### Search among crystals of the Cu3Au type for a crystal with a prescribed bulk modulus

The aim was to identify, among 11 crystals of the Cu3Au type, a crystal whose bulk modulus is 59.51 GPa to within 9.00 GPa, with each candidate calculated in turn by PBEsol in VASP. The following table collects the mean nearest-neighbour distances of the candidates, which are known from earlier calculations.

| candidate | mean nearest-neighbour distance (Å) |
|---|---|
| ThRh3 | 2.8780 |
| AgPb3 | 3.3483 |
| ZnAu3 | 2.8434 |
| GdIn3 | 3.2397 |
| NaIn3 | 3.2702 |
| FeCu3 | 2.5334 |
| HfTi3 | 2.9315 |
| Co3Pd | 2.5389 |
| Pt3Sn | 2.8325 |
| NbPt3 | 2.7925 |
| VRu3 | 2.6572 |

Since earlier results for crystals of the Cu3Au type show that a larger mean nearest-neighbour distance mostly goes with a lower bulk modulus, the candidates are chosen with this in mind.

The first candidate is HfTi3, with a calculated bulk modulus of 111.78 GPa.

Being too high, this led us to a candidate with a larger mean nearest-neighbour distance, namely NaIn3 (3.2702 Å), for which the calculation gives 34.74 GPa.

On a linear estimate, the target should be met at a mean nearest-neighbour distance near 3.1613 Å. GdIn3, with a mean nearest-neighbour distance of 3.2397 Å, is the nearest of the remaining crystals and gives 61.31 GPa.

As this value agrees with 59.51 GPa within the tolerance, this is the crystal sought, and the search ends here.